Finding the strain along [001] under uniaxial stress that gives Na2O (antifluorite) a target volume per atom

To find the strain along [001] under uniaxial stress that brings the volume per atom of Na2O (antifluorite) to 13.887 Å³ (within 0.010 Å³), I ran a series of PBEsol calculations with VASP. The choice is limited to -3, -2, -1 and 0 %, so any answer has to be one of those.

I started at −1 %, which gives 13.987 Å³.

At this point the result is too high. The physics helps here: stretching a crystal usually gives it more volume. So −2 % is the sensible next step, and it returns 13.891 Å³. That meets the target within the tolerance, and the search ends here.